Which biaxial strain in the (001) plane gives TaSiGe (I4mm) a density of 10.05 g/cm³, within 0.02 g/cm³? We find out by calculation with PBE in CP2K. Runs are available only at -0.75, 0, +0.75 and +1.5 %.

First run: at 0 %, the result is 9.93 g/cm³. So far the value is too low. We know that stretching a crystal usually lowers its density. The search therefore moves to −0.75 %. The result is 10.04 g/cm³. This falls within the tolerance. No further runs are needed.